## Biaxial strain in the (001) plane required for a target mean nearest-neighbour distance of Sr2HfRuO6 (I4/m)

Target: a mean nearest-neighbour distance of 2.123 Å for Sr2HfRuO6 (I4/m), within 0.001 Å, set by biaxial strain in the (001) plane. Runs use PBEsol in GPAW. The choice of setting is restricted to -1, 0, +1 and +2 %.

The search begins at 0 %, giving 2.108 Å.
With the value too low and given that stretching a crystal usually moves its atoms apart, the next run uses +1 %. It gives 2.115 Å.
By a straight line through the last two results, the target lies at about +2.1 %. Run at the nearest setting, +2 %: 2.123 Å.
This meets the target within the tolerance, and no further runs are needed.